## Dependence of the density of LaLuO3 (Pnma) on the strain along [010] under uniaxial stress and choice of a working point

For LaLuO3 (Pnma), the strain along [010] under uniaxial stress is to be found at which the density comes to 8.293 g/cm³ ± 0.010 g/cm³. Each setting is calculated with PBE in VASP 6.6.1. Calculations are available only at the following settings: -3, -1.5, 0, +1.5 and +3 %.

We begin at 0 %, which yields 8.180 g/cm³. Because stretching a crystal usually lowers its density, a result that is too low tells us which side to search next. The protocol takes −3 % and obtains 8.293 g/cm³. That is within the tolerance, and no further run is needed.